# Thickness of a film with (11-20) faces required for a given mean nearest-neighbour distance in CoCu2Ru (P3m1)

The search determines the thickness of a film with (11-20) faces at which the mean nearest-neighbour distance of CoCu2Ru (P3m1) reaches 2.388 Å to within 0.002 Å, using PBEsol calculations in the unnamed code. Results are available solely for 3.9, 5.1, 6.4 and 7.7 Å.

Initially, at 6.4 Å, the value is 2.422 Å. The result exceeds the target, and a single run fixes no direction, so a trial at 7.7 Å is made, giving 2.424 Å. The last step went the wrong way, so 3.9 Å, on the other side, is next, giving 2.388 Å. The result matches the target of 2.388 Å within the tolerance, so the search ends after three runs.